The aim is to determine the number of layers for which BeCl2 (CdI2 type) attains a minimum direct gap of 6.21 eV, within a tolerance of 0.01 eV. The calculations are carried out in GPAW 26.7.0 with PBEsol+D3(BJ). Calculations are available only at the following settings: 1, 2, 3 and 4 layers.

At 1 layer, the initial calculation yields 6.26 eV.

At the extreme setting used first, the value was too high. This leaves only the settings on one side to be tried. The run at 2 layers gives 6.21 eV.

This value meets the target of 6.21 eV within the tolerance, which concludes the search.